**Finding the biaxial strain in the (100) plane that gives TiCrMo2B4 (Amm2) a chosen volume per atom**

For TiCrMo2B4 (Amm2), we look for the biaxial strain in the (100) plane that gives a volume per atom of 9.72 Å³, to within 0.03 Å³. Each run is a PBE calculation in the unnamed plane-wave code. We can carry out runs at -2, -1, 0, +1 and +2 % and at no other settings.

Our first calculation is made at 0 %. It gives 9.88 Å³. So far the value is too high. Physics gives a clear hint here: stretching a crystal usually gives it more volume. Following that hint, we move to −2 % and obtain 9.59 Å³. By a straight-line estimate from the two latest runs, we need about −1.1 %. The closest setting is −1 %, which gives 9.73 Å³. This result lies within the tolerance, which completes the search.